Search for the biaxial strain in the (0001) plane at which AlInSbP (R3m) reaches a target maximum zone-centre phonon frequency without LO shift

Which biaxial strain in the (0001) plane gives AlInSbP (R3m) a maximum zone-centre phonon frequency without LO shift of 412.8 cm⁻¹, within 0.5 cm⁻¹? This is determined with r2SCAN in VASP. No settings other than -2, -1, 0, +1 and +2 % are available for runs.

The first run, at -1 %, gives 417.9 cm⁻¹.

The result lies above the target, and a single run gives no direction. The run at +1 % gives 412.9 cm⁻¹. That is close enough to the target, so the search stops here.